# Screening crystals that contain antimony for a target minimum direct gap

The task is to identify which of 13 crystals that contain antimony has a minimum direct gap of 1.1 eV, within 0.1 eV. The minimum direct gap is calculated with HSE06 in VASP 6.6.1, one candidate at a time. The crystal structures used in these calculations had previously been relaxed with PBEsol.

The mean atomic mass of each candidate is already known and is listed below.

```
candidate     structure  mean atomic mass (u)
Al4Sb3P           P-43m                 63.02
BaCaLi2Sb2        P-3m1                 72.47
ScPb2SbO6         Fm-3m                 67.71
Ga5InSbAs5         P3m1                 79.98
Sn2Pb4Sb2O13       Imm2                 72.27
Al5BiSb4            R3m                 83.09
AlGa5Sb6           P3m1                 92.18
GaSbN2             P3m1                 54.87
TaSbO5             Pmmm                 54.67
PbSbAsO6           P312                 55.54
AlGa2SbAs2         Imm2                 73.01
ZnSb               Pbca                 93.57
B3BiSbAs           P3m1                 73.02
```

The choice of candidates is guided by earlier results for crystals that contain antimony, in which a higher mean atomic mass mostly accompanies a smaller minimum direct gap.

The search begins with Al4Sb3P, which gives 1.6 eV. The value is above the target. A higher mean atomic mass is therefore sought, and ScPb2SbO6 (67.71 u) is calculated next, giving 3.9 eV. For ScPb2SbO6 the result departs from the target rather than approaching it. The mean atomic mass therefore cannot be the sole guide, and further candidates are examined. Since the result is too high, the search moves to a higher mean atomic mass. The candidate ZnSb, whose mean atomic mass is 93.57 u, gives 1.1 eV. This crystal therefore meets the target of 1.1 eV, and the search concludes after three runs.